ZrCuSiAs (P4/nmm): solving for the thickness of a film with (100) faces at a given work function

Find the thickness of a film with (100) faces for which the work function of ZrCuSiAs (P4/nmm) is 4.625 eV, to within 0.010 eV. The work function comes from r2SCAN calculations in GPAW. Before these calculations, the structures had been relaxed with PBEsol. The available settings are 3.6, 5.5, 7.3 and 9.1 Å. There are no runs at any other setting.

We start at 7.3 Å. That gives 4.598 eV.

5.5 Å next, since the result is too low and a single run shows no direction. It gives 4.631 eV.

That is within the tolerance, so the search stops here.